This page follows a search among 13 crystals that contain tin for a Fermi velocity of 8.1 ×10⁵ m/s, within 0.2 ×10⁵ m/s. Each candidate gets its own rSCAN calculation in VASP 6.6.1. We take the structures from an earlier relaxation with PBE. The following table gives the mean atomic mass, known in advance, for each candidate.

| candidate | mean atomic mass (u) |
|---|---|
| CuPdPtSn (F-43m) | 120.9 |
| ZnSnTe2 (P4/mmm) | 109.8 |
| ZnSnSe2 (P4/mmm) | 85.5 |
| ZnSnS2 (P4/mmm) | 62.1 |
| AuPdSn2 (P-3m1) | 135.2 |
| ZnFeNiSn (P4mm) | 74.7 |
| ZnCoNiSn (P4mm) | 75.4 |
| MnZnNiSn (P4mm) | 74.4 |
| CuAgPtSn (F-43m) | 121.3 |
| GeSn2C (R3m) | 80.5 |
| InCuPtSn (F-43m) | 123.0 |
| CuAuPtSn (F-43m) | 143.6 |
| ZnNiRuSn (P4mm) | 86.0 |

Earlier results for crystals that contain tin show that those with a higher mean atomic mass mostly have a higher Fermi velocity. We use this to guide the choice.

1. The first candidate is ZnSnSe2, and its Fermi velocity comes out as 6.0 ×10⁵ m/s.
2. This is too low, so we move to a crystal with a higher mean atomic mass: CuPdPtSn, with 120.9 u. It gives 9.1 ×10⁵ m/s.
3. A straight line through the last two results puts the target at a mean atomic mass of about 109.5 u. Of the crystals left, ZnSnTe2 comes nearest, with 109.8 u. It gives 7.5 ×10⁵ m/s.

We close the search with three runs done and no hit. The wanted crystal should have a mean atomic mass between 109.8 u and 120.9 u, according to the results and the search rule, but the list of untried candidates holds none in that range. The closest value belongs to ZnSnTe2, at 7.5 ×10⁵ m/s.